## Minimum optical phonon frequency of BN (Fmm2) as a function of pressure

At what pressure does the minimum optical phonon frequency of BN (Fmm2) come to 737.0 cm⁻¹, within 1.0 cm⁻¹? To answer this, we carried out LDA calculations with CP2K 2026.2. Only the settings 0, 1, 2, 3 and 4 GPa are accessible in these calculations.

Starting at 1 GPa, we obtain 748.1 cm⁻¹.

This is too high, and a single run does not show in which direction to move, so a second run was made at 3 GPa. It gives 737.0 cm⁻¹.

The result falls within the tolerance, which completes the search after two runs.